### Screening crystals of space group P4/mmm for a wanted linear thermal expansion coefficient at 300 K

The question for this entry: which of 11 crystals of space group P4/mmm has a linear thermal expansion coefficient at 300 K of 43.9 ×10⁻⁶/K, within 0.9 ×10⁻⁶/K? We calculate the linear thermal expansion coefficient at 300 K with PET-OMAD-S in UPET 0.3.1, one candidate at a time.

For each candidate, the shear modulus is known from earlier calculations and is given in the following table.

| candidate | shear modulus (GPa) |
|---|---|
| Al2RhIr | 107 |
| VWSi4 | 153 |
| K2PtCl4 | 9 |
| AgPt | 57 |
| Na4SeS | 15 |
| Ag2BrCl | 9 |
| K4SeS | 10 |
| AgPd | 48 |
| Al2RuOs | 105 |
| Li4SeS | 28 |
| TiZnIr2 | 71 |

A useful guide for crystals of space group P4/mmm: in earlier results, a higher shear modulus mostly came with a smaller linear thermal expansion coefficient at 300 K. We choose candidates with this in mind.

We begin with K4SeS and obtain 27.4 ×10⁻⁶/K. To bring the value up we choose a lower shear modulus: K2PtCl4 has 9 GPa and gives 43.4 ×10⁻⁶/K. This is close enough to the target of 43.9 ×10⁻⁶/K, and the search ends with this crystal after two runs.